# Finding the biaxial strain in the (100) plane that gives ZrHfNb2N4 (Pmmm) the right mean nearest-neighbour distance

The question is which biaxial strain in the (100) plane gives ZrHfNb2N4 (Pmmm) a mean nearest-neighbour distance of 2.2240 Å, within a tolerance of 0.0005 Å. Each step is a calculation with MACE-MPA-0, carried out in MACE. Runs are available at 0, +0.75, +1.5 and +2.25 % and at no other settings.

The search begins at 0 %, where the result is 2.2214 Å. It is known that stretching a crystal usually moves its atoms apart. Since the value found so far is too low, the search shifts accordingly to +1.5 %, where the result is 2.2280 Å. A linear estimate from the last two runs points to roughly +0.59 %, so the next run uses the nearest available setting, +0.75 %, and yields 2.2243 Å. This is within the tolerance of the target value, so no further runs are needed.